The orbital moment of the most magnetic element across crystals of four elements and how to locate a target value

Here we search 12 crystals of four elements for an orbital moment of the most magnetic element of 0.054 μB within 0.002 μB. We run LDA calculations in the unnamed code, one candidate after the other.

Earlier calculations provide the maximum atomic spin moment for all candidates, listed here.

```
candidate   structure  max. spin moment of an atom (μB)
MnAlNiAu         Pmmm                               2.9
ZnFe2Co4Si     P4/mmm                               2.7
FeCu3Se2S2       Cmm2                               2.4
MnCoRhGe        F-43m                               3.3
MnAlNiRh         Pmmm                               3.4
CaCoNiSn2       I-4m2                               0.5
MnAlNiIr         Pmmm                               3.3
MnInNiRh         Pmmm                               3.6
MnGaNiRh         Pmmm                               3.4
MnZnNiRh         Pmmm                               3.3
FeCu3Se2S2      P-42m                               2.5
ZnFe2Co4Si     P4/nmm                               2.6
```

The search is guided by a trend seen in earlier results for crystals of four elements, where a larger maximum atomic spin moment mostly goes with a lower orbital moment of the most magnetic element.

The first candidate is MnCoRhGe, and its orbital moment of the most magnetic element comes out as 0.018 μB. That is too low, so we turn to a crystal with a smaller maximum atomic spin moment: FeCu3Se2S2 (Cmm2), with 2.4 μB. It gives 0.056 μB. This crystal meets the target of 0.054 μB within the tolerance, so it is the one we were looking for. The search took two runs.